**Finding the thickness of a film with (111) faces that gives In2Au (antifluorite) a chosen mean nearest-neighbour distance**

The goal is to find the thickness of a film with (111) faces that gives In2Au (antifluorite) a mean nearest-neighbour distance of 2.8615 Å, within 0.0020 Å. Calculations with PET-OMat-S in UPET are used for this. Results can be computed for 3.8, 7.5, 11.3 and 15.1 Å, but not for any other setting.

I started at 11.3 Å. This gives 2.8742 Å. The result is above the target. With only one run, the direction is not yet known. A second run at 15.1 Å gives 2.8752 Å. The direction of the last step was wrong. A run on the other side, at 7.5 Å, gives 2.8609 Å. The result matches 2.8615 Å within the tolerance. So the search stops after three runs.